This search looks among 11 crystals that contain niobium for a Young's modulus of 151.58 GPa within 20.00 GPa. Each candidate is calculated in turn with PET-OMat-S in UPET 0.3.1.

Listed here is formation energy for the candidates, as found in earlier calculations.

| candidate | structure | formation energy (eV/atom) |
|---|---|---|
| Zr2NbCN2 | P-3m1 | -1.2535 |
| LuNbC2 | R-3m | -0.5544 |
| Nb4C3N2 | C2/m | -0.4325 |
| TiTaNbC3 | I4mm | -0.7196 |
| KNbCuN2 | P-4m2 | -0.2464 |
| Zr2NbCN2 | I4mm | -1.2751 |
| Ta2Nb3N5 | C2 | -1.1731 |
| Hf2TaNbCN3 | P4mm | -1.2360 |
| Na2TaNbP4 | C2/m | -0.5023 |
| NbMo2Ge6 | C222 | -0.1692 |
| Nb2MoSi6 | Immm | -0.4507 |

Guiding the choice is a rule from earlier results for crystals that contain niobium: as formation energy rises, Young's modulus mostly falls.

For the first candidate, Ta2Nb3N5, the Young's modulus comes out at 541.62 GPa.

Since the result is too high, KNbCuN2 is chosen next for its higher formation energy of -0.2464 eV/atom, and it gives 53.86 GPa.

Joining the last two results by a straight line gives a formation energy of about -0.4321 eV/atom. Nb4C3N2, with -0.4325 eV/atom, is nearest among those left and yields 235.47 GPa.

After three runs, the search has not found the wanted crystal. The results so far, together with the rule that guided the search, place its formation energy between -0.4325 eV/atom and -0.2464 eV/atom, yet none of the untried candidates falls in that range. The closest result came from Nb4C3N2, with 235.47 GPa.